Finding a given minimum direct gap among crystals of space group P4mm

Search among 8 crystals of space group P4mm for a minimum direct gap of 3.004 eV (tolerance 0.030 eV). Each candidate run separately, MS2 in VASP. Before the runs, all structures had been relaxed with PBEsol.

Candidates with their known mean atomic mass:

```
candidate  mean atomic mass (u)
CaSc2Sn2                  73.48
ZrTiPb2O6                 64.95
Sr2ZrTiO6                 41.03
Ba2ZrTiO6                 50.97
BaHfCl2O2                 69.79
BaSrTi2O6                 41.67
PbTiO3                    60.61
Ca2ZrTiO6                 31.52
```

Previous results for crystals of space group P4mm: higher mean atomic mass, mostly smaller minimum direct gap. Used to order the candidates.

First candidate: Ba2ZrTiO6. Minimum direct gap: 2.804 eV. This is too low, so the next candidate has a lower mean atomic mass: BaSrTi2O6, with 41.67 u. It gives 2.626 eV. Against the heuristic: BaSrTi2O6 is further from the target. Mean atomic mass is not all that counts. Continuing. To bring the result up, Ca2ZrTiO6 is calculated next, with a lower mean atomic mass of 31.52 u. It gives 3.473 eV. Linear estimate puts the mean atomic mass at about 37.14 u, so Sr2ZrTiO6 (41.03 u) is next. It gives 3.003 eV. This is the crystal sought. Search closed.